Among 11 yttrium-doped crystals, I looked for one with a change in volume per atom of 2.9 %, within 0.2 %, calculating one at a time with SevenNet-0 in SevenNet.

Here is the distance to the site's neighbours for each candidate, taken from earlier calculations:

| candidate | crystal structure | defect | mean distance to neighbours (Å) |
|---|---|---|---|
| LaNiO3 | R-3c | Y-doped, cell of 40 atoms | 2.55 |
| Sc2Si2O7 | C2/m | Y-doped, cell of 33 atoms | 2.31 |
| Hf3GeO8 | P-43m | Y-doped, cell of 24 atoms | 2.36 |
| La2InRu6Si3 | Pmm2 | Y-doped, cell of 24 atoms | 3.47 |
| SrTiO3 | P4/mmm | Y-doped, +1% biaxial strain in the (001) plane, cell of 30 atoms | 2.73 |
| ScP | rock salt | Y-doped, cell of 32 atoms | 2.73 |
| ZrO2 | P2_1/c | Y-doped, cell of 24 atoms | 2.30 |
| SrPd2Ge2 | I4/mmm | Y-doped, cell of 25 atoms | 3.40 |
| KSrCO3F | Amm2 | Y-doped, +2% biaxial strain in the (11-20) plane, cell of 28 atoms | 2.44 |
| HfO2 | P2_1/c | Y-doped, cell of 24 atoms | 2.29 |
| SrAl2Si2 | P-3m1 | Y-doped, cell of 30 atoms | 3.06 |

For yttrium-doped crystals, previous results suggest that the distance to the site's neighbours and the change in volume per atom mostly move in opposite directions. Candidates with a larger distance to the site's neighbours should therefore have a smaller change in volume per atom, and I chose on that basis.

I started with Y-doped ScP, which gave 1.5 %.

The value was below the target. Going to a smaller distance to the site's neighbours meant Y-doped KSrCO3F, at 2.44 Å, which gave -1.9 %.

The result for Y-doped KSrCO3F moved away from the target, against the rule of thumb, so the distance to the site's neighbours is clearly not all that counts. To bring the value up, I chose Y-doped HfO2, with a smaller distance to the site's neighbours of 2.29 Å, and it gave 2.9 %.

This one fits, and the search ended after three runs.